### Adjustment of biaxial strain in the (001) plane to set the band gap of AlInAg2Te4 (I-4)

The biaxial strain in the (001) plane at which AlInAg2Te4 (I-4) has a band gap of 1.02 eV (tolerance 0.01 eV) is determined from a series of r2SCAN calculations with VASP. Calculations are available only at -1.6, -0.8, 0, +0.8 and +1.6 %.

Run 1: 0 %, result 1.06 eV. Above target, direction unknown. A second run at -0.8 % gives 1.08 eV.

The straight line through the previous two results meets the target at roughly +1.60 %, so the next run is at +1.6 %, the closest setting available. It gives 1.02 eV. This satisfies the tolerance for the target value 1.02 eV, and the search ends after three runs.